Effect of biaxial strain in the (001) plane on the density of ThSbTe (P4/nmm)

The biaxial strain in the (001) plane at which ThSbTe (P4/nmm) attains a density of 8.669 g/cm³, within 0.010 g/cm³, is sought through calculations with r2SCAN in the unnamed code. Results are available solely for 0, +0.5, +1 and +1.5 %.

A first calculation at 0 % yields 8.799 g/cm³. With the current value too high, the search moves to +1 %, because stretching a crystal usually lowers its density. This setting gives 8.699 g/cm³. A straight line through the last two runs reaches the target at about +1.30 %, and the nearest available setting, +1.5 %, gives 8.648 g/cm³. No available setting reaches the target of 8.669 g/cm³. The neighbouring settings +1 % and +1.5 % give results on either side of it, but neither lies within the tolerance. The closest is +1.5 %, with 8.648 g/cm³, and a straight line between the two results reaches the target at about +1.29 %.